Among 11 crystals that contain nitrogen, a crystal is sought whose effective electron mass lies within 0.01 mₑ of 0.12 mₑ. The effective electron mass is obtained candidate by candidate from GLLB-SC calculations in GPAW 26.7.0. The structures used here were relaxed beforehand with PBEsol.

For each candidate, the band gap has been determined in earlier calculations. These values are as follows.

```
candidate,structure,band gap (eV)
Ca3SbN,Pm-3m,1.64
HfSiGe4N8,R3m,3.14
Ga5InN6,Cm,2.36
Ca2MgC3N6,C2/m,6.61
SiGe4SnN8,R3m,3.21
Ca6SbPN2,P4/mmm,1.95
CdGeN2,R-3m,0.82
HfSi4GeN8,P1,4.34
MgGa2GeN4,I-4,3.45
SiGe5N8,Pm,4.18
BN,zinc blende,6.62
```

Within crystals that contain nitrogen, earlier results suggest that the effective electron mass is mostly larger where the band gap is larger. The candidates are chosen with this in mind.

The first candidate is MgGa2GeN4, whose effective electron mass comes out as 0.22 mₑ.

Because the result is too high, a candidate with a smaller band gap followed, namely Ga5InN6 with 2.36 eV. The calculated value is 0.17 mₑ.

A straight line through the last two results places the target at a band gap of about 1.27 eV. Of the remaining candidates, Ca3SbN comes nearest, at 1.64 eV, and it gave 0.25 mₑ.

The result for Ca3SbN moved away from the target, contrary to the rule of thumb, which indicates that band gap is not the only factor. The search continues. Because the result is too high, a candidate with a smaller band gap followed, namely CdGeN2 with 0.82 eV. The calculated value is 0.12 mₑ.

This crystal is therefore the one sought, and the search is concluded after four runs.